For LaGa2 (P6/mmm), the biaxial strain in the (0001) plane is varied until the calculated in-plane stress equals 1.47 GPa within 0.30 GPa. All runs use PBEsol in GPAW 26.7.0. Calculations are available only at the settings -1.5, -0.75, +0.75 and +1.5 %.

The first run, at -1.5 %, gives -2.91 GPa. It is established that more stretching needs more tensile stress. Since the value so far is too low, the search moved to -0.75 %, where the calculation gave -1.40 GPa. A linear estimate from the last two results places the target near +0.68 %. The closest setting that can be used is +0.75 %, and it yields 1.31 GPa. The result falls within the tolerance, which ends the search after three runs.